The question is which biaxial strain in the (001) plane gives LuYZrTa (Pmm2) a density of states near the Fermi level of 1.21 states/eV per atom, within 0.01 states/eV per atom. It is answered by calculations with PBEsol, carried out in FLEUR MaX-R8.1. Each structure had first been relaxed with r2SCAN. Calculations are available only at the following settings: -2.25, -1.5, -0.75 and 0 %.

The first setting tried is 0 %, and the value there is 1.07 states/eV per atom. The search proceeds to −0.75 % and obtains 1.11 states/eV per atom. This follows from the first run, made at the edge of the range, having returned too low a value, which left only one side to explore. On a straight line through the two latest runs, the target falls at about −2.62 %. At −2.25 %, the nearest setting, the value is 1.21 states/eV per atom. This value is acceptable, being within the tolerance, and the search concludes with three runs in all.